Finding the pressure at which MgCu2 (cubic Laves) reaches a target mean nearest-neighbour distance

At what pressure is the mean nearest-neighbour distance of MgCu2 (cubic Laves) 2.5287 Å, to within 0.0050 Å? We find out with PBEsol calculations in VASP. Runs are possible only at 0, 5, 10 and 15 GPa.

The first try uses 0 GPa and yields 2.5954 Å. With the value too high, the search turns to 10 GPa, because pressure usually brings the atoms closer together. The run gives 2.5275 Å.

This meets the target of 2.5287 Å within the tolerance, and the search stops. The runs, interpolated, place exactly 2.5287 Å at roughly 9.82 GPa.